## Screening crystals of three elements by their minimum direct gap

In this example we search among 9 crystals of three elements. The goal is a minimum direct gap of 4.349 eV, within 0.100 eV. We run PBE0 calculations in VASP 6.6.1, one candidate after another. The crystal structures were relaxed before these calculations. This was done with another method, HSE06. Before starting, look at the mean atomic mass. The table gives it for all candidates.

| candidate | structure | mean atomic mass (u) |
|---|---|---|
| GaCuSe2 | I-42d | 72.80 |
| ZnSnO3 | R3c | 46.42 |
| CaTiO3 | I4/mcm | 27.19 |
| TiSiO4 | I-4 | 23.32 |
| Zn2SiO4 | Cmmm | 31.83 |
| AlGa2N3 | P3m1 | 34.74 |
| SiPbO4 | I-4 | 49.88 |
| SrSnO3 | I4/mcm | 50.87 |
| InAgSe2 | I-42d | 95.16 |

Earlier results for crystals of three elements show a trend. Those with a higher mean atomic mass mostly have a smaller minimum direct gap. We use this to guide our choice.

Our first choice is Zn2SiO4. For it we obtain 4.550 eV.

The value lies above the target. The next candidate should have a higher mean atomic mass. AlGa2N3 has 34.74 u, and it gives 4.520 eV.

The result is above what we want. We turn to ZnSnO3, which has a higher mean atomic mass of 46.42 u. Its calculation gives 3.853 eV.

This search ends without finding the wanted crystal. The results so far narrow the mean atomic mass down to a range. The search rule narrows it in the same way. That range runs from 34.74 u to 46.42 u. No untried candidate has a mean atomic mass inside it. The closest we came was AlGa2N3, at 4.520 eV.